We want to find, among 10 crystals that contain vanadium, one with a formation energy of -0.70 eV/atom give or take 0.06 eV/atom. Each candidate is calculated in turn using the unnamed code with HSE06.

To guide the choice, here is the known mean atomic mass of each candidate.

| candidate | mean atomic mass (u) |
|---|---|
| V3MoN4 (P-6m2) | 38.10 |
| V2W (I4/mmm) | 95.24 |
| V4C3O (Cmmm) | 31.98 |
| V3MoSi2 (Fmm2) | 50.82 |
| VRu3 (Cu3Au type) | 88.54 |
| Hf3VN4 (Pmmm) | 80.31 |
| NbV3C4 (Pm-3m) | 36.72 |
| V2Zn5Pt (C222) | 77.98 |
| V2O5 (C2/c) | 25.98 |
| Ti2V2SiGe (P4mm) | 49.72 |

Earlier results for crystals that contain vanadium show that those with a higher mean atomic mass mostly have a higher formation energy. This guides which candidate to try next.

We start with V3MoSi2, which gives -0.47 eV/atom.

We need to come down, so we try V3MoN4, whose mean atomic mass of 38.10 u is lower. The calculation gives -1.09 eV/atom.

Drawing a straight line through the two latest results, we expect the target near a mean atomic mass of 46.10 u. The closest remaining candidate is Ti2V2SiGe (49.72 u), which gives -0.74 eV/atom.

Since the value is within the tolerance, this is the crystal the search was meant to find.